Finding the biaxial strain in the (0001) plane that gives AlGaSbAs (P3m1) a chosen mean nearest-neighbour distance

In this part I wanted to find out at which biaxial strain in the (0001) plane the mean nearest-neighbour distance of AlGaSbAs (P3m1) reaches 2.537 Å, within 0.001 Å. To answer this I ran calculations with PBE in VASP 6.6.1. I could only run the calculations at -1.5, -1, -0.5 and 0 %.

My first run, at −1.5 %, gave 2.535 Å.
Because stretching a crystal usually moves its atoms apart, and my value was too low, I tried −1 % next and obtained 2.540 Å.
So the search ended here. The settings −1.5 % and −1 % are next to each other, and their results bracket 2.537 Å without either being close enough. I report −1.5 % as the closest, with 2.535 Å. Drawing a straight line between the two results, I estimate that the target would be reached at about −1.30 %.